We want the biaxial strain in the (100) plane at which BaEuNi4P4 (C2/m) has a volume per atom of 16.549 Å³, give or take 0.003 Å³. The runs below use PBEsol in VASP 6.6.1. For this one, runs can be done at -1.2, 0, +1.2 and +2.4 % and nowhere in between.

The first run, at 0 %, gives 16.484 Å³. The value so far is too low. Since stretching a crystal usually gives it more volume, the next setting to try is +1.2 %, and that gives 16.551 Å³. That meets the target within the tolerance, and the search ends here.